# How biaxial strain in its plane controls the film height of TiSe2 (single layer)

For TiSe2 (single layer), the film height depends on biaxial strain in its plane. Which value gives 2.92 Å, within 0.01 Å? GFN1-xTB calculations in tblite 0.8.0 decide. For this search, the available settings are -3, -1.5, 0, +1.5 and +3 %. Values in between cannot be calculated.

At 0 %, the first run gives 2.87 Å. Too low, then. With one run, the direction is not yet clear. We try -3 % next and get 2.96 Å. Draw a straight line through the last two results. It hits the target at about -1.7 %. We run the nearest setting, -1.5 %, and get 2.91 Å. It meets the tolerance. In total the search took three runs.